Crystals of three elements screened by longitudinal speed of sound

The question is which of 10 crystals of three elements reaches a longitudinal speed of sound of 4.30 km/s to within 0.20 km/s. Candidates are calculated one after another with MACE-MPA-0 in MACE. Earlier calculations give the following values of mean nearest-neighbour distance for the candidates.

```
candidate         mean nearest-neighbour distance (Å)
Ga2FeTe4 (P-42m)                               2.6431
Ba3FeN3 (P6_3/m)                               2.2001
In3As2P (I-4m2)                                2.6382
NbAlN2 (R-3m)                                  2.0861
NiCu2Pt (Pmm2)                                 2.5526
V2ZnSe4 (spinel)                               2.4893
HfSnTe4 (I-4)                                  2.7612
ThAl2Pt (Cmcm)                                 2.8054
WMo2Si6 (C222)                                 2.5441
ZrVC2 (P4/mmm)                                 2.2285
```

Earlier results for crystals of three elements show that those with a larger mean nearest-neighbour distance mostly have a lower longitudinal speed of sound. This guides the choice of candidates.

The first candidate is HfSnTe4, and its longitudinal speed of sound comes out at 1.82 km/s.

Too low. Moving to a smaller mean nearest-neighbour distance, the search takes V2ZnSe4, whose mean nearest-neighbour distance is 2.4893 Å, and obtains 4.21 km/s.

This crystal is therefore the one sought, and no further candidates are examined.